**Films that contain strontium: locating a target minimum direct gap**

We seek, among 9 films that contain strontium, a crystal whose minimum direct gap is 2.49 eV to within 0.20 eV. Each candidate is calculated in turn using r2SCAN+rVV10 in the unnamed code. The table lists the mean nearest-neighbour distance of every candidate, taken from earlier calculations.

| candidate | crystal structure | film | mean nearest-neighbour distance (Å) |
|---|---|---|---|
| SrNiO3(10-10) | P6_3mc | 18.5 Å | 2.0093 |
| SrCaCu2P2(11-20) | P-3m1 | 8.0 Å | 2.4678 |
| Sr2Ca2BiSbO(100) | I4mm | 4.8 Å | 2.6980 |
| SrGeF6(001) | Fm-3m | 12.6 Å | 1.8642 |
| Sr3SiO(100) | Pnma | 10.6 Å | 2.6307 |
| BaSrCa2Sb2O(100) | I4mm | 9.6 Å | 2.7353 |
| SrW2O6(010) | C2/m | 13.2 Å | 1.9311 |
| SrTa2O6(10-11) | P-31m | 10.4 Å | 1.9663 |
| SrAlGaSe4(101) | P4/nbm | 9.6 Å | 2.4481 |

In earlier results for films that contain strontium, crystals with a larger mean nearest-neighbour distance mostly have a smaller minimum direct gap. This rule, which applies to films that contain strontium, directs the search.

We begin with Sr3SiO(100) and obtain 0.20 eV. The result is below target, so a smaller mean nearest-neighbour distance is called for. SrAlGaSe4(101) has 2.4481 Å and comes out at 2.42 eV. The condition is satisfied, and the search is complete after two runs.